At what biaxial strain in the (001) plane does the volume per atom of Cs2SnI6 (Fm-3m) reach 40.89 Å³, within 0.06 Å³? Calculations with WC in SIESTA 5.4.2 are used to answer this. The available settings are limited to -3, -2, -1 and 0 %.

The first run, at -2 %, gives 40.20 Å³.

Given that stretching a crystal usually gives it more volume and that the present value is too low, the next run uses 0 %. Its result is 40.91 Å³.

At 0 % the value is 40.91 Å³, which meets the target of 40.89 Å³. The search took two runs.

Interpolation between the runs places exactly 40.89 Å³ at about -0.06 %.